Matching a desired longitudinal speed of sound among crystals of two elements

One of 12 crystals of two elements is wanted with a longitudinal speed of sound of 6.00 km/s, within 0.08 km/s. Candidates are calculated one at a time with SevenNet-l3i5, using SevenNet.

The following table gives the known mean atomic mass for every candidate.

\begin{tabular}{lrr}
\hline
candidate & structure & mean atomic mass (u) \\
\hline
Sn3N4 & P6\_3/m & 58.9 \\
NbP & I4\_1md & 61.9 \\
Al2Mo & Cmmm & 50.0 \\
PdP2 & C2/c & 56.1 \\
Nb2C & CdI2 type & 65.9 \\
Lu2O3 & P-4m2 & 79.6 \\
TiRh7 & Fm-3m & 96.0 \\
Au3Pd5 & I4/mmm & 140.4 \\
NbMo & CsCl type & 94.4 \\
Pd3Pt & Cu3Au type & 128.6 \\
TiW6 & C2/m & 164.4 \\
TaW & Cmmm & 182.4 \\
\hline
\end{tabular}

In earlier calculations on crystals of two elements, a higher mean atomic mass has mostly been accompanied by a lower longitudinal speed of sound, which gives the search a sensible direction.

1. For Sn3N4, the first crystal tried, the result is 5.22 km/s.
2. The result falls short, which calls for a crystal with a lower mean atomic mass. The choice falls on Al2Mo, at 50.0 u, and the calculation gives 6.00 km/s.

With that, the target of 6.00 km/s is met within the tolerance, and the search has found its crystal after two runs.